## Finding the strain along [111] under uniaxial stress that gives Si4Ge3C (P-43m) a chosen mean nearest-neighbour distance

This part searches for a value of the strain along [111] under uniaxial stress that brings the mean nearest-neighbour distance of Si4Ge3C (P-43m) to 2.159 Å. Results within 0.001 Å count as a match. The method is PBE, and the program is GPAW 26.7.0. We were limited to runs at -1.5, -1, -0.5 and 0 %.

The search begins at 0 %. Here the result is 2.169 Å. So far the result is too high. Since stretching a crystal usually moves its atoms apart, the next setting should be -0.5 %. The run with -0.5 % gives 2.164 Å.

A linear estimate from the last two runs puts the target near -1.00 %. The closest setting I can use is -1 %. The result there is 2.160 Å. This value is close enough to 2.159 Å. No further runs are needed.